Which of 13 crystals that contain tungsten has a degree of spin polarisation near the Fermi level of 51.59 %, within 2.00 %? Calculations with PBE in GPAW are run for one candidate at a time. For each candidate, earlier calculations provide the mean nearest-neighbour distance. They are summarised below.

```
candidate  structure  mean nearest-neighbour distance (Å)
CoWGe          P-62m                                 2.43
CoNiW2        P4/mmm                                 2.61
TiW           P4/mmm                                 2.68
FeNiPtW         P4mm                                 2.61
CrWSb2         P-6m2                                 2.75
Co6WMo        P4/mmm                                 2.54
MnAl2W        P4/mmm                                 2.74
Co6RuW         P-6m2                                 2.50
Mn2AlW       Heusler                                 2.56
CrWN2          P-6m2                                 2.13
TiAl4W          F222                                 2.69
CrWSiN          Pmm2                                 2.17
CrGa8W          C2/m                                 2.67
```

Among crystals that contain tungsten, a larger mean nearest-neighbour distance mostly goes with a smaller value of the degree of spin polarisation near the Fermi level, according to earlier results. The search uses this relation.

1. CrWSiN is calculated first. The result is 24.03 %.
2. Since the result is too low, a candidate with a smaller mean nearest-neighbour distance is chosen. CrWN2 has a mean nearest-neighbour distance of 2.13 Å and gives 52.47 %.

It meets the target of 51.59 % within the tolerance. The search ends after two runs.